Which of 15 crystals that contain scandium has a band gap of 4.112 eV, within 0.200 eV? The band gap is calculated with PBEsol in VASP, one candidate at a time.

Values of volume per atom from earlier calculations are available for all candidates and are shown in the following table.

```
candidate,structure,volume per atom (Å³)
Y2Sc2GaN5,R3m,12.05
LiSc,CsCl type,20.54
ScAl2InN4,Cmmm,10.34
ScTi2AuO6,Pmm2,11.85
ScAlCO,R-3m,11.53
Sc2ZnSiO6,P2_1/c,9.55
Sc2SnPbO6,P4/mmm,13.99
Sc2AsPO8,I-4m2,11.05
ScTaB2,Pmn2_1,11.85
Sc2In2As3F3,C2,21.51
Eu2Sc2As2C,P-6m2,23.12
Sc2BiP,R-3m,21.74
ScAg2BiS4,P2/m,19.97
ScZrPt4,F-43m,17.06
Sc5AlN6,P4/mmm,10.79
```

For crystals that contain scandium, earlier results indicate that the band gap is mostly smaller where the volume per atom is larger. The choice of candidates follows this trend. The search begins with ScZrPt4, which gives 0.000 eV. Too low. Next is Sc2ZnSiO6, whose volume per atom is smaller at 9.55 Å³. Result: 4.265 eV. With this result the crystal in question is found, after two runs.